Target for this search: a volume per atom of 15.394 Å³ for Cu2PbO2 (C2/c), within 0.010 Å³, set by choosing the biaxial strain in the (010) plane. The runs are done with SevenNet-0 in SevenNet. The available settings are -2.25, -1.5, -0.75 and 0 %, and runs at settings in between are not possible.

Starting at 0 %, the calculation gives 15.487 Å³.

At present the value is too high. Physics tells us that stretching a crystal usually gives it more volume, so -0.75 % comes next. Its result is 15.390 Å³.

Being within the tolerance, this result concludes the search.

For exactly 15.394 Å³, the interpolated setting is about -0.719 %.